Aim of this series: the pressure giving TaC (rock salt) a bulk modulus of 317 GPa within 2 GPa, found from runs with PET-OMAD-S in UPET 0.3.1. Only the settings 0, 2, 4, 6 and 8 GPa were available for runs.

A first calculation at 0 GPa gave 307 GPa. The result of the first run, made at an end of the range of settings, was too low. That left only the settings on one side. 4 GPa was tried next and gave 324 GPa. The last two results, joined by a straight line, put the target near 2.4 GPa. The next run was at 2 GPa, the closest available, and gave 316 GPa. The search ended here, since the result was inside the tolerance. Total: three runs.

The runs were as follows, in the order they were done.

| pressure (GPa) | bulk modulus (GPa) |
|---|---|
| 0 | 307 |
| 4 | 324 |
| 2 | 316 |